In this example, the question is at which strain along [0001] under uniaxial stress the mean nearest-neighbour distance of Al2InBP4 (P3m1) reaches 2.2488 Å, within 0.0006 Å. To answer it, we run calculations with PBEsol in VASP. In this tutorial, the only settings we can run are -0.75, 0, +0.75 and +1.5 %.

Starting at -0.75 %, the result is 2.2444 Å. So far the value is too low. Since stretching a crystal usually moves its atoms apart, the next setting should lie on the side this points to, so we try +0.75 %. It gives 2.2533 Å. From the last two runs, a linear estimate puts the target at roughly -0.01 %. We take 0 %, the nearest available setting, and obtain 2.2491 Å. Since this lies within the tolerance, no further runs are needed.

Here is a summary of all the runs, arranged in the order in which they were performed.

```
strain (%)  mean nearest-neighbour distance (Å)
-0.75                                    2.2444
0.75                                     2.2533
0                                        2.2491
```